### Crystals of space group C2 that contain oxygen screened for a target minimum direct gap

Which of 8 crystals of space group C2 that contain oxygen has a minimum direct gap of 2.42 eV, within 0.07 eV? The minimum direct gap is calculated with PBE+D3(BJ) in the unnamed code, one candidate at a time.

The table below lists the mean nearest-neighbour distance for each candidate, as obtained in earlier calculations.

```
candidate,mean nearest-neighbour distance (Å)
Sb4S3O3,2.18
Bi4S3O3,2.37
As4S3O3,1.97
Bi4Se3O3,2.39
NbI2O,2.34
KCuH2O2,1.40
P4S3O3,1.81
KLiH2O2,1.38
```

Earlier results for crystals of space group C2 that contain oxygen show that those with a larger mean nearest-neighbour distance mostly have a smaller minimum direct gap. This trend, which holds for crystals of space group C2 that contain oxygen, was used to guide the choice.

Starting with KLiH2O2, a minimum direct gap of 3.53 eV is obtained. Above target, hence a candidate with a larger mean nearest-neighbour distance: P4S3O3 (mean nearest-neighbour distance 1.81 Å) gives 2.34 eV. This is too low, so a crystal with a smaller mean nearest-neighbour distance is taken next: KCuH2O2, with 1.40 Å. It gives 2.44 eV. This matches the target within the tolerance, and the search ends with this crystal.